Search over biaxial strain in the (110) plane for FeNi (P4/mmm). Target Fermi velocity: 4.746 ×10⁵ m/s ± 0.005 ×10⁵ m/s. Method PBE, program SIESTA 5.4.2. These calculations start from structures relaxed with PBEsol. The grid of settings is fixed at 0, +1, +2 and +3 %, so every run has to use one of these.

At 0 % the result is 4.839 ×10⁵ m/s. Too high on the first run, which already used an extreme setting. The search can only continue on the opposite side. +1 % gives 4.825 ×10⁵ m/s.

The step went the right way but too little. At +3 % the result is 4.745 ×10⁵ m/s. Close enough to the target of 4.746 ×10⁵ m/s. Search finished. Interpolated setting for exactly 4.746 ×10⁵ m/s: about +2.97 %.

Below is each run from this entry, listed in the order it was made.

| strain (%) | mean Fermi velocity (×10⁵ m/s) |
|---|---|
| 0 | 4.839 |
| 1 | 4.825 |
| 3 | 4.745 |